Target: minimum direct gap of 1.1 eV, within 0.1 eV, among 11 crystals of four elements. Method HSEsol, program VASP 6.6.1, one candidate per run. Relaxation of the structures had been done with PBE in advance.

The mean atomic mass, already known, is listed for each candidate:

```
candidate   structure  mean atomic mass (u)
YSc6InN8         C2/m                  36.6
TiSnPb2O6        P4mm                  67.7
CuBiSeO        P4/nmm                  91.9
YScInN3          Imm2                  48.5
ScPb2SbO6       Fm-3m                  67.7
Ba2ZnHgO4      P4/mmm                  75.6
LuInSi2O7          C2                  41.6
Li4SiGeTe6         Cm                  74.5
Sr2ScTaO6        Pmm2                  49.7
BaTi2SnO6        Pmm2                  44.8
GePb3TeSe3         Cm                 132.3
```

In earlier results for crystals of four elements, the minimum direct gap is mostly smaller where the mean atomic mass is higher. This was taken as a guide for the search among crystals of four elements.

1. The search begins with GePb3TeSe3, which gives 0.5 eV.
2. The value falls short of the target. A lower mean atomic mass is chosen, that of CuBiSeO (91.9 u), giving 1.1 eV.

With this result the search ends, since this crystal is the one being looked for.